To identify which of 12 point defects in crystals that contain tellurium has a defect formation energy of 1.89 eV within 0.20 eV, we compute the defect formation energy of individual candidates sequentially with PET-OMAD-S+D3(BJ) in UPET.

The maximum shift of a host atom of each candidate, known from earlier calculations, is listed below.

| candidate | crystal structure | defect | max. shift of a host atom (Å) |
|---|---|---|---|
| SnBiSbTe4 | – | Te vacancy (next to 3 Sb and 3 Sn), sheet, cell of 27 atoms | 0.48 |
| Ga4Te3S | P3m1 | S-on-Te antisite (site 3 of 3), −2% biaxial strain in the (0001) plane, cell of 32 atoms | 0.11 |
| Zn5Te2S3 | C2 | Te vacancy, cell of 39 atoms | 0.94 |
| Mg4TeSe3 | R3m | Se vacancy (site 1 of 3), −3% biaxial strain in the (0001) plane, cell of 31 atoms | 0.53 |
| Bi6TeSe5 | P3m1 | Se-on-Bi antisite (site 1 of 6), cell of 36 atoms | 0.06 |
| Mg3TeSe2 | P-3m1 | Se-on-Te antisite, cell of 54 atoms | 0.13 |
| BiSb3Te6 | R3m | Te vacancy (site 2 of 6), cell of 29 atoms | 0.16 |
| Zn4TeSe2S | Pm | Te-on-Se antisite (site 1 of 2), cell of 32 atoms | 0.15 |
| Sb2As2Te3Se3 | R3m | Sb vacancy (site 1 of 2), cell of 29 atoms | 0.26 |
| MgCd3Te2Se2 | Pm | Te interstitial, cell of 33 atoms | 1.48 |
| Mo2TeSe2S | P3m1 | Te-on-Mo antisite (next to 3 S and 3 Se), cell of 24 atoms | 0.18 |
| W4Te3Se5 | P3m1 | Se-on-W antisite (site 4 of 4), cell of 36 atoms | 0.25 |

The choice of the next candidate is informed by earlier results for point defects in crystals that contain tellurium, in which the defect formation energy tends to be higher where the maximum shift of a host atom is larger.

The search starts with the Se-on-Te antisite in Mg3TeSe2, which gives -0.92 eV. The result being too low, the search proceeds to the Te vacancy in Zn5Te2S3, whose maximum shift of a host atom of 0.94 Å is larger. It returns 3.04 eV. Drawing a straight line through the last two points, the target corresponds to a maximum shift of a host atom near 0.70 Å. Of those left, the Se vacancy in Mg4TeSe3 is closest at 0.53 Å, and its result is 3.96 eV. Contrary to the rule of thumb, the Se vacancy in Mg4TeSe3 moved the result away from the target. Evidently the maximum shift of a host atom does not account for everything, and the search goes on. With the result too high, the Te-on-Se antisite in Zn4TeSe2S is selected for its smaller maximum shift of a host atom (0.15 Å). Its calculated value is 0.64 eV. A linear estimate places the target at a maximum shift of a host atom of about 0.29 Å. Among the candidates still available, the Sb vacancy in Sb2As2Te3Se3 (0.26 Å) lies nearest and returns 1.47 eV. This result is too low, so a crystal with a larger maximum shift of a host atom is chosen next: the Te vacancy in SnBiSbTe4, with a maximum shift of a host atom of 0.48 Å. It gives 1.77 eV. Its result meets the target of 1.89 eV, so this is the crystal that was looked for.